Calculations with rev-vdW-DF2 in Quantum ESPRESSO, made for one candidate at a time, are used to identify which of 12 crystals that contain silicon has a density of states near the Fermi level of 0.261 states/eV per atom, within 0.010 states/eV per atom.

The following table lists the mean nearest-neighbour distance of each candidate, known from earlier calculations.

| candidate | mean nearest-neighbour distance (Å) |
|---|---|
| Si2Ge2SnC (P3m1) | 2.241 |
| Si2SnC (R3m) | 2.107 |
| InAgSi (I4mm) | 2.876 |
| CdSiF6 (P4/mmm) | 1.848 |
| CdSiSe2 (P-6m2) | 2.526 |
| CdSiNCl (P3m1) | 2.102 |
| SiSnC2 (R3m) | 1.825 |
| SiGe2C (P-6m2) | 2.130 |
| Si3GeSn2C4 (R3m) | 2.025 |
| CdSiTe2Se (R3m) | 2.783 |
| CdSiS2 (P-6m2) | 2.377 |
| Cd2Si2P3I3 (Cm) | 2.596 |

Earlier results for crystals that contain silicon show that those with a larger mean nearest-neighbour distance mostly have a higher density of states near the Fermi level, and this guides the choice.

The first candidate is SiGe2C, with a calculated density of states near the Fermi level of 0.241 states/eV per atom. Since the result falls short of the target, the next candidate is Si2Ge2SnC, with a larger mean nearest-neighbour distance of 2.241 Å. Its result is 0.270 states/eV per atom. The result matches the target of 0.261 states/eV per atom within the tolerance, so this is the crystal that was looked for.